Using LDA in VASP, the effective hole mass of 14 crystals of space group P3m1 is calculated one candidate at a time until one lies within 0.030 mₑ of 0.785 mₑ.

Earlier calculations give the band gap for every candidate, as shown in the following table.

\begin{tabular}{lr}
\hline
candidate & band gap (eV) \\
\hline
MgZrN2 & 2.209 \\
Al2SbAs & 0.443 \\
Al3Ga3As5P & 1.033 \\
ZnCd3S4 & 1.114 \\
AlGaBN3 & 2.873 \\
Al2GaP3 & 1.391 \\
LuYO3 & 4.297 \\
Ga4In4Se7S & 0.386 \\
LiBS2 & 0.708 \\
Rb2KTaNb2O9 & 1.922 \\
Mg3ZnO4 & 2.176 \\
Al5BPN5 & 1.492 \\
Al3Ga5As5P3 & 0.890 \\
GaIn3Se3S & 0.409 \\
\hline
\end{tabular}

Since earlier results for crystals of space group P3m1 mostly pair a larger band gap with a larger effective hole mass, the candidates are chosen accordingly. Starting with Al2GaP3, the result is 0.285 mₑ. Below the target, the search moves to a larger band gap and takes MgZrN2 (2.209 eV). This gives 0.561 mₑ. Joining the last two results by a straight line gives about 2.873 eV as the band gap for the target. AlGaBN3, with 2.873 eV, is nearest among those left and gives 0.689 mₑ. The result falls short of the target. The next candidate therefore has a larger band gap: LuYO3 (4.297 eV), which gives 0.805 mₑ. This crystal satisfies the tolerance and is the one looked for, and the search concludes after four runs.